For Cs2TaCl6 (Fm-3m), we look for the share of Cs replaced by K at which the lattice parameter a comes to 7.269 Å within 0.020 Å. All runs use PET-OMat-S and are done in UPET 0.3.1. Runs can be done at 0, 25, 50, 75 and 100 %, but not at any setting in between or beyond.

We start at 25 % and get 7.437 Å. The value is above the target, but one run alone cannot tell us which way to move. A second run at 0 % gives 7.525 Å.

A linear estimate from the last two runs points to about 73 %. We use 75 %, the nearest setting we can run, and obtain 7.263 Å. This result is close enough, so no further runs are needed.

The table below lists every run described above, in the order in which they were made.

| share replaced (%) | a (Å) |
|---|---|
| 25 | 7.437 |
| 0 | 7.525 |
| 75 | 7.263 |